For YNiSb (half-Heusler), the pressure was sought at which the calculated minimum optical phonon frequency equals 173.09 cm⁻¹ within 0.70 cm⁻¹. All runs used PBEsol in Quantum ESPRESSO. At 0, 1.5, 3 and 4.5 GPa, and at no other setting, runs could be performed.

The first run, at 1.5 GPa, gives 177.75 cm⁻¹. One value that is too high does not indicate how the setting should change, so 3 GPa is tried next and gives 182.42 cm⁻¹. From a straight line through the two most recent results, the target should be met at roughly 0.0 GPa. At 0 GPa, the nearest available setting, the result is 172.82 cm⁻¹. This lies within the tolerance, so the search ends here.